Search for a target effective hole mass among crystals that contain calcium

Among 8 crystals that contain calcium, we searched for one with an effective hole mass of 0.813 mₑ to within 0.040 mₑ. Each candidate was calculated in turn with PBEsol as implemented in VASP 6.6.1. Earlier calculations provide the minimum direct gap for every candidate. These values are given in the following table.

```
candidate          minimum direct gap (eV)
Ca2Mg4Bi3P (P3m1)                      0.5
CaTiO3 (Amm2)                          2.8
SrCa3O4 (R-3m)                         3.6
Sr2CaSe3 (P-3m1)                       2.7
CaZrPb2O6 (P4mm)                       1.7
Na3CaYS4 (P-43m)                       3.1
CaZrAl2O6 (R32)                        3.7
CaAlSbO (P6_3mc)                       1.3
```

Earlier results for crystals that contain calcium show that those with a larger minimum direct gap mostly have a larger effective hole mass. This trend guides the choice of candidates. For the first candidate, Sr2CaSe3, the effective hole mass came out as 0.390 mₑ. With the result below the target, we turned to CaZrAl2O6, whose minimum direct gap of 3.7 eV is larger. It yielded 0.972 mₑ. A linear estimate based on the last two results points to a minimum direct gap of about 3.4 eV. The next candidate was therefore SrCa3O4, at 3.6 eV, which gave 0.811 mₑ. It is therefore the crystal that was looked for. The search required three runs.